The question addressed is at which pressure the volume per atom of TaNb3C4 (C2/m) reaches 11.15 Å³, within 0.01 Å³. This is answered by PBE calculations in CP2K. For this question, results can be obtained at 0, 1.5, 3 and 4.5 GPa only.

A first run was made at 0 GPa, giving 11.31 Å³.

Because pressure lowers the volume per atom, a value that is too high indicates on which side the next setting should lie. The run is therefore made with 3 GPa. It gives 11.20 Å³.

A straight line through the last two runs reaches the target at about 4.4 GPa. The nearest available setting, 4.5 GPa, was run next and gave 11.15 Å³.

As the target is reached within the tolerance, the search is stopped. Three runs were made in all.